# Candidates from films that contain titanium with a prescribed surface energy

This section describes a search among 14 films that contain titanium for a surface energy of 0.526 J/m² (tolerance 0.070 J/m²). Candidates were calculated sequentially with LDA in SIESTA. The table below gives the mean nearest-neighbour distance of each candidate, taken from earlier calculations.

| candidate | crystal structure | film | mean nearest-neighbour distance (Å) |
|---|---|---|---|
| TiS(11-20) | WC type | 6.4 Å | 2.384 |
| TiO2(100) | rutile | 6.9 Å | 1.859 |
| TiWO4(100) | P-42_1m | 9.6 Å | 1.880 |
| ZrTiSi2(110) | Pmn2_1 | 9.7 Å | 2.492 |
| TiNbMo2(010) | Imm2 | 8.8 Å | 2.609 |
| TiNiGe2(100) | Pmn2_1 | 7.7 Å | 2.435 |
| TiGaSb(100) | Fdd2 | 3.9 Å | 2.592 |
| TiCu(001) | P4/nmm | 11.7 Å | 2.519 |
| Ti2C(110) | Fd-3m | 6.4 Å | 2.053 |
| TiO(10-10) | P-62m | 7.1 Å | 1.994 |
| ZrTiO4(001) | I4_1/a | 7.8 Å | 1.873 |
| Li2TiF6(001) | P4_2/mnm | 13.4 Å | 1.870 |
| Ti2NbN3(001) | I4/mmm | 6.4 Å | 2.070 |
| HfTiO4(100) | I-4m2 | 7.8 Å | 1.887 |

Among films that contain titanium, a larger mean nearest-neighbour distance has in earlier results mostly gone with a higher surface energy. The selection of candidates was guided accordingly. Starting with TiO(10-10), the calculated surface energy is 2.582 J/m². The value lies above the target. The next candidate, Li2TiF6(001), has a smaller mean nearest-neighbour distance of 1.870 Å and yields 0.487 J/m². Its value matches the target of 0.526 J/m² within the tolerance, so this is the crystal being looked for.